Finding the strain along [0001] under uniaxial stress at which MgZnCdO3 (P3m1) reaches a target minimum direct gap

Using GPAW with HSE06@PBE, runs at several settings were made to find the strain along [0001] under uniaxial stress at which the minimum direct gap of MgZnCdO3 (P3m1) is 1.795 eV, within 0.008 eV. The crystal structures used here had already been relaxed with PBE before these calculations were carried out. Only the settings 0, +1.5, +3 and +4.5 % were available for the runs.

The search begins at +1.5 %, where the result is 1.917 eV. This is too high, and one run alone does not show which way to go, so a second run was made at +4.5 %, which gives 1.794 eV. This is close enough to the target of 1.795 eV, so the search ended after two runs. By interpolating between the runs, exactly 1.795 eV would correspond to a setting of about +4.48 %.